Screening crystals of two elements by minimum direct gap

This search asks which of 13 crystals of two elements has a minimum direct gap of 5.1 eV, within 0.2 eV. We calculate the minimum direct gap with r2SCAN in the unnamed plane-wave code, one candidate at a time. All structures use geometries that rVV10 relaxed beforehand.

The mean atomic mass is available in advance for every candidate and appears in the table below.

```
candidate    structure  mean atomic mass (u)
SnSe              Pnma                 98.84
SiC        zinc blende                 20.05
SnO             Pmn2_1                 67.35
SnO           wurtzite                 67.35
GeTe               R3m                100.11
MoO3              Pnma                 35.99
BN               P-6m2                 12.41
BN            P6_3/mmc                 12.41
CrCl3              R-3                 39.59
FeCl3              R-3                 40.55
SnS2         CdI2 type                 60.94
BAs               Fmm2                 42.87
Sb2Se3            Pnma                 96.09
```

The search draws on a trend from earlier results: crystals of two elements with a higher mean atomic mass mostly have a smaller minimum direct gap.

The search begins with SnS2, which gives 1.7 eV. That is too low, so the next candidate has a lower mean atomic mass: BN (P-6m2), at 12.41 u. It gives 5.0 eV. This is the crystal the search looks for, so the search stops.